We look for the biaxial strain in its plane that brings the mean nearest-neighbour distance of WS2 (single layer) to 2.398 Å (tolerance 0.002 Å), using LDA in VASP 6.6.1. Runs are possible only at 0, +1.2, +2.4 and +4.8 %.

The first run, at +4.8 %, gives 2.422 Å. Because stretching a crystal usually moves its atoms apart, a value that is too high calls for a step toward +1.2 %. That run yields 2.397 Å. The result is close enough to the target of 2.398 Å. The search stops here. The runs, interpolated, place exactly 2.398 Å at roughly +1.34 %.